Target volume per atom for MoAsP (Cm): search over strain along [100] under uniaxial stress

The aim is to find the strain along [100] under uniaxial stress at which the volume per atom of MoAsP (Cm) reaches 16.179 Å³, within 0.010 Å³. This is determined by calculations with PBE in CP2K 2026.2. Runs can be performed at 0, +0.8, +1.6 and +2.4 %, and at no other setting.

A first calculation at 0 % gives 16.101 Å³.

It is known that stretching a crystal usually gives it more volume. As the value was too low, the search moved to +1.6 %, and the result was 16.252 Å³.

Linear estimation from the last two runs places the target near +0.83 %. The closest available setting, +0.8 %, gives 16.174 Å³.

The deviation from the target is within the tolerance. The search therefore ends.